**Setting the strain along [11-20] under uniaxial stress to reach a chosen density in Bi2Te3 (R-3m)**

For Bi2Te3 (R-3m), we search for the strain along [11-20] under uniaxial stress that brings the density to 7.690 g/cm³. A result within 0.007 g/cm³ counts as a match. The method is r2SCAN+rVV10, and the program is the unnamed code. Only the following settings are possible for the runs: -3, -1.5, 0, +1.5 and +3 %.

At +1.5 %, the first run gives 7.572 g/cm³. The value so far is too low. We know that stretching a crystal usually lowers its density. So the next run used -1.5 %. It gave 7.644 g/cm³. A straight line through the last two runs reaches the target at about -3.4 %. The nearest setting we can use is -3 %. It gives 7.686 g/cm³. This is within the tolerance of the target, so the search ends.